We want the share of Al replaced by In at which the density of Al2O3 (R-3c) comes to 7.300 g/cm³, give or take 0.200 g/cm³. Calculations with PBEsol in VASP should tell us. The settings available for runs are 0, 25, 50, 75 and 100 %, and only those.

The first run, at 25 %, gives 5.111 g/cm³. That is too low, and one run does not show which way to move, so the second run goes at 0 %. It gives 3.954 g/cm³. The straight line through the two most recent runs hits the target around 72 %. At 75 %, the nearest available setting, we get 6.710 g/cm³. A straight line through the last two runs reaches the target at about 91 %. The nearest available setting is 100 %, which gives 7.209 g/cm³. Close enough to the target of 7.300 g/cm³, so we are done after four runs.

All of the runs mentioned so far are summarised below, in the sequence in which they were made.

| share replaced (%) | density (g/cm³) |
|---|---|
| 25 | 5.111 |
| 0 | 3.954 |
| 75 | 6.710 |
| 100 | 7.209 |